Among 11 crystals that contain fluorine, a crystal with a minimum direct gap of 4.22 eV, within 0.20 eV, is sought. Calculations with PBE+D3(BJ) in Quantum ESPRESSO are carried out for one candidate after another. The geometries were taken from an earlier relaxation with PBEsol. For all candidates, the mean atomic mass is known beforehand. The values are listed below.

| candidate | structure | mean atomic mass (u) |
|---|---|---|
| CsCdF3 | cubic perovskite | 60.46 |
| InF3 | R-3c | 42.95 |
| LaH2F | P6/mmm | 39.98 |
| CaF2 | fluorite | 26.02 |
| Na3Cl2F | I4/mmm | 26.48 |
| Ag3Cl2F | I4/mmm | 68.92 |
| MgF2 | rutile | 20.77 |
| Ca2Mg2OF6 | Pmmn | 23.52 |
| CsHgF3 | cubic perovskite | 78.10 |
| Mg2Hg2OF6 | Pmmn | 52.71 |
| RbSO2F | P2_1/m | 33.70 |

The choice was guided by earlier results for crystals that contain fluorine, in which the minimum direct gap is mostly smaller where the mean atomic mass is higher. The calculation for the first candidate, Na3Cl2F, yields 5.01 eV. Since the value is too high, a candidate with a higher mean atomic mass is chosen. RbSO2F (33.70 u) gives 4.18 eV. The target 4.22 eV is thereby met, so this crystal was taken as the one looked for.